Calculations with PBE in VASP are used to find which of 8 films that contain potassium has an ionisation energy of 5.2 eV. Candidates are taken one by one, and a deviation of up to 0.2 eV is accepted. For each candidate, the mean nearest-neighbour distance is already known from previous calculations. The table lists these values.

| candidate | crystal structure | film | mean nearest-neighbour distance (Å) |
|---|---|---|---|
| Cs2KScCl6(110) | Fm-3m | 11.7 Å | 2.785 |
| KNa2F3(001) | – | 8 Å, Na at the surface | 2.472 |
| K3Ag2F5(001) | – | 14 Å, Ag at the surface | 2.549 |
| KBiS2(11-20) | R-3m | 4.2 Å | 2.696 |
| K3P(10-11) | P6_3/mmc | 8.9 Å | 3.332 |
| KNa2I3(001) | – | 11 Å, Na at the surface | 3.328 |
| KMgAs(100) | P4/nmm | 4.6 Å | 2.812 |
| KAlMo2O8(10-10) | P-3m1 | 9.7 Å | 1.823 |

In films that contain potassium, as earlier results show, the ionisation energy mostly falls as the mean nearest-neighbour distance rises: a larger mean nearest-neighbour distance goes with a lower ionisation energy. This guides the search.

K3Ag2F5(001) is calculated first. The result is 6.2 eV.

That is too high, so the next candidate has a larger mean nearest-neighbour distance: KMgAs(100), with 2.812 Å. It gives 2.7 eV.

Joining the last two results by a straight line suggests a mean nearest-neighbour distance of about 2.624 Å. KBiS2(11-20), at 2.696 Å, is the nearest remaining candidate and gives 4.5 eV.

No match was found. Judging by the results so far and the rule behind the search, the mean nearest-neighbour distance of the wanted crystal should lie between 2.549 Å and 2.696 Å. No candidate left to try has a mean nearest-neighbour distance in that interval. The closest was KBiS2(11-20), at 4.5 eV.